This section looks for a band gap of 2.3 eV, to within 0.2 eV, among 13 crystals of space group P4/nmm. The band gap of each candidate is computed separately with PBEsol in FLEUR MaX-R8.1. The crystal structures were relaxed beforehand with PBE.

The following table lists the mean atomic mass of each candidate, which is already available.

```
candidate  mean atomic mass (u)
Bi4TeSO4                 105.96
AuPd                     151.69
ScHfN2                    62.87
CaClF                     31.51
ScClO                     32.13
NiWGe                    105.05
NaAgTe                    86.15
BaClF                     63.93
NaLiTe                    52.51
MnAuAs                   108.94
LuClO                     75.47
LiBe2SiGe                 25.14
SrClF                     47.36
```

The choice is guided by earlier results for crystals of space group P4/nmm, in which a higher mean atomic mass mostly coincides with a smaller band gap.

1. The first candidate is ScClO, with a band gap of 4.0 eV.
2. The result exceeds the target. The next candidate therefore has a higher mean atomic mass: ScHfN2 (62.87 u), which gives 0.0 eV.
3. A linear estimate from the last two results places the target near a mean atomic mass of 45.19 u. The closest remaining candidate is SrClF, at 47.36 u, with 5.7 eV.
4. From a straight line through the two latest results, the target corresponds to a mean atomic mass of roughly 56.61 u. Among the remaining crystals, NaLiTe (52.51 u) is closest. Its result is 2.2 eV.

This crystal meets the target of 2.3 eV within the tolerance, and the search stops.